Search for the share of Ge replaced by Si that brings the formation energy of Pt2Ge (P-62m) to −0.54 eV/atom, within 0.01 eV/atom. The values are calculated with SevenNet-0 in SevenNet. The calculations can be done at 0, 33.3, 66.7 and 100 % and at no other setting.

A first calculation at 0 % yields −0.36 eV/atom.

A value that is too high at an end setting leaves one direction open. The search takes that direction. 66.7 % gives −0.54 eV/atom. The tolerance is met. The search stops here.